At which biaxial strain in the (0001) plane does Lu2YSc3O9 (P3m1) attain a minimum direct gap of 4.533 eV within 0.020 eV? I address this question with r2SCAN in VASP. Only the settings -3, -1.5, 0, +1.5 and +3 % could be computed, so the answer has to be chosen from among them.

A first calculation at +1.5 % results in 4.255 eV. Since the result is too low and one run does not indicate the direction, I add a run at -1.5 %, which gives 4.439 eV. Drawing a straight line through the two most recent results, I place the target at about -3.0 %. The calculation at -3 %, the closest setting available, yields 4.543 eV. This matches the target of 4.533 eV within the tolerance, so I stopped the search after three runs.

For completeness, I list every run in the sequence in which it was carried out.

| strain (%) | minimum direct gap (eV) |
|---|---|
| 1.5 | 4.255 |
| -1.5 | 4.439 |
| -3 | 4.543 |